How the biaxial strain in the (0001) plane was adjusted to set the maximum zone-centre phonon frequency without LO shift of SnS2 (CdI2 type)

The task was to find the biaxial strain in the (0001) plane that brought the maximum zone-centre phonon frequency without LO shift of SnS2 (CdI2 type) to 329.3 cm⁻¹, within 0.8 cm⁻¹. Each run was a PBE+D3(BJ) calculation done in VASP 6.6.1. We could only run calculations at -1, -0.5, 0, +0.5 and +1 %, so we limited the search to these settings.

We began with a run at 0 %, which gave 334.7 cm⁻¹. Too high. One run did not tell us the direction, so we made a second one at -0.5 % and got 338.4 cm⁻¹. A linear estimate from the last two runs put the target near +0.73 %. We used +0.5 %, the closest setting we could take, and obtained 330.9 cm⁻¹. That step was in the right direction but too short, so we continued to +1 %. It gave 327.1 cm⁻¹. The search ended without a setting that worked. The target of 329.3 cm⁻¹ lay between the results for +0.5 % and +1 %, which were neighbours among the available settings, but neither result was within the tolerance. The closer one was +0.5 %, with 330.9 cm⁻¹. A straight line between the two results reached the target at about +0.71 %.